There are 10 crystals of space group R3m to choose from. We want one whose minimum direct gap is 0.4 eV, to within 0.1 eV. The minimum direct gap is calculated for each candidate in turn, with SIESTA at the PW91 level. We did not relax the structures again here. They had already been relaxed with PBEsol. The table below gives the known mean atomic mass of each candidate.

```
candidate    mean atomic mass (u)
Pb5TeSeS3                  133.88
Mg2Zn3Se2S3                 49.89
PtSn3SeS7                   71.22
Y2Sc2InN5                   45.26
AlGa3AsP3                   50.50
Si4SnC5                     29.11
Cd4HgTe5                   128.82
B2PN                        16.65
SiGe4SnN8                   39.24
Sc2AlGaN4                   30.33
```

Among crystals of space group R3m, a higher mean atomic mass mostly goes with a smaller minimum direct gap. This comes from earlier results. It helps us pick the next candidate.

We start with Sc2AlGaN4. The result is 1.5 eV. Too high. We move to a higher mean atomic mass and try PtSn3SeS7 (71.22 u). The result is 0.8 eV. This is too high. So we pick a crystal with a higher mean atomic mass: Cd4HgTe5, at 128.82 u. It gives 0.4 eV. The result is close enough to the target. So this crystal is the one we wanted.